I looked for a crystal among 14 crystals of four elements whose effective hole mass is 1.322 mₑ, allowing 0.080 mₑ either way, using PBEsol in VASP on one candidate at a time. Below is the minimum direct gap of each candidate, taken from earlier calculations.

\begin{tabular}{lrr}
\hline
candidate & structure & minimum direct gap (eV) \\
\hline
Ca3HfTiO7 & I4mm & 2.0 \\
Na2Zn2SeC & P4mm & 0.7 \\
TiSiPb2O6 & Fm-3m & 1.8 \\
BaMg2Hg3O6 & C2/m & 2.1 \\
LaNbSn2O6 & R-3 & 2.4 \\
Cd2Pb6Se5S3 & Pm & 0.4 \\
Ti2SnPbO6 & Fm-3m & 1.2 \\
ZrHf2SiO8 & Cmmm & 2.6 \\
AlCuSn2P4 & I-4 & 0.7 \\
AlGaAg2Te4 & I-4 & 0.6 \\
Cs2Ga2Br3Cl3 & Fmm2 & 1.6 \\
KMgScH6 & P-6m2 & 1.1 \\
Al3GaSbAs3 & R3m & 0.2 \\
Al3InSbAs3 & Cm & 0.8 \\
\hline
\end{tabular}

I rely on a trend seen in earlier results for crystals of four elements: those with a larger minimum direct gap mostly have a larger effective hole mass.

1. The first run, on Al3GaSbAs3, gives 0.158 mₑ.
2. Too low, so I move to a larger minimum direct gap and pick Ti2SnPbO6 (1.2 eV). The result is 0.375 mₑ.
3. To bring the value up I go to a larger minimum direct gap: BaMg2Hg3O6 at 2.1 eV gives 2.539 mₑ.
4. The last two results define a straight line that reaches the target at a minimum direct gap of about 1.6 eV. Of the candidates not yet calculated, Cs2Ga2Br3Cl3 (1.6 eV) is closest, and its result is 0.551 mₑ.
5. Going by a straight line through the last two results, the target lies near a minimum direct gap of 1.8 eV. The closest remaining candidate is TiSiPb2O6, at 1.8 eV, which gives 0.431 mₑ.
6. Against the rule of thumb, TiSiPb2O6 takes the value further from the target. So the minimum direct gap is not the only factor, and the search continues. To bring the value up I go to a larger minimum direct gap: Ca3HfTiO7 at 2.0 eV gives 1.326 mₑ.

So this is the one, found after six runs.